Which of 11 crystals that contain titanium has a density of states near the Fermi level of 0.365 states/eV per atom, within 0.020 states/eV per atom? Calculations with PBEsol in GPAW 26.7.0 answer this, one candidate at a time. The mean atomic mass is already known for every candidate and is listed in the table below.

```
candidate   structure  mean atomic mass (u)
HfTiCo4Ge4       Cmmm                 75.26
Ti3CrC2N2        Cmmm                 30.95
TiAl6Mo          Cmmm                 38.21
Ti2Mo3           C2/m                 76.72
HfTi2MoSi4         Pm                 60.31
Ti5VC4          P-3m1                 33.83
TiCdTeO2       P4/mmm                 63.98
TiAlRh2        P4/mmm                 70.17
TiAlBi2O6        Amm2                 58.88
Ti4CN3           C2/m                 30.69
Ti3NbAl4       P4/mmm                 43.05
```

Previous calculations on crystals that contain titanium indicate that the density of states near the Fermi level is mostly higher where the mean atomic mass is higher. This relation, limited to crystals that contain titanium, is used to choose the next candidate.

For the first candidate, HfTiCo4Ge4, the density of states near the Fermi level is found to be 0.649 states/eV per atom.

The value is above the target, and the next candidate is therefore TiAlBi2O6, whose mean atomic mass of 58.88 u is lower. Its result is 0.365 states/eV per atom.

The value lies within the tolerance, so this is the crystal the search was meant to find.